### Searching among crystals that contain aluminium for a target effective electron mass

Which of 8 crystals that contain aluminium has an effective electron mass of 0.16 mₑ, within 0.01 mₑ? To answer this, the effective electron mass was calculated one candidate at a time using N12 in VASP.

The following table summarises the band gap of each candidate as known from earlier calculations.

| candidate | structure | band gap (eV) |
|---|---|---|
| Al2AgAuS4 | I-4 | 1.7 |
| Al3BiAs2 | Imm2 | 0.6 |
| AlAgSiS4 | I-4 | 3.2 |
| Al3SbAs2 | Imm2 | 1.1 |
| AlGaInN3 | P3m1 | 1.0 |
| LiAlCd2Se4 | I-42m | 1.7 |
| AlCd2AuSe4 | I-42m | 0.3 |
| AlAuS2 | I-42d | 1.2 |

Previous results for crystals that contain aluminium reveal a tendency for a larger band gap to accompany a larger effective electron mass, and the candidates were chosen with this in mind.

Starting with AlCd2AuSe4, the effective electron mass comes out as 0.05 mₑ. As this is too low, a crystal with a larger band gap was needed, so Al3SbAs2 (band gap of 1.1 eV) came next and gave 0.33 mₑ. According to a straight line through the last two results, a band gap of about 0.6 eV should meet the target. The closest of the remaining crystals is Al3BiAs2, with 0.6 eV, which gives 0.07 mₑ. A straight line through the last two results puts the target at a band gap of about 0.8 eV. Of the remaining candidates, AlGaInN3 comes closest with 1.0 eV, and it gives 0.16 mₑ. Since this result lies within the tolerance, this crystal is the one being looked for, and the search was complete after four runs.